At which biaxial strain in the (0001) plane does the density of Li2Zn2AsP (R3m) come to 4.01 g/cm³, within 0.01 g/cm³? The question is addressed by calculations with CHGNet 0.3.0, carried out in the chgnet package. Because the runs were restricted to 0, +1.2, +2.4 and +3.6 %, intermediate settings are not considered here.

The first run, at 0 %, gives 4.12 g/cm³. As the result is too high and stretching a crystal usually lowers its density, the search moves to +2.4 %. That run gives 4.04 g/cm³. The last two runs, joined by a straight line, point to roughly +3.3 %. Since +3.6 % is the nearest setting available, it is calculated next and gives 3.99 g/cm³. The target 4.01 g/cm³ falls between the results for +2.4 % and +3.6 %, which are adjacent settings. Both miss the tolerance. Closest: +3.6 %, at 3.99 g/cm³. A straight line between the two results crosses the target near +3.1 %.

In order of execution, the runs are summarized in the table below.

```
strain (%)  density (g/cm³)
0                      4.12
2.4                    4.04
3.6                    3.99
```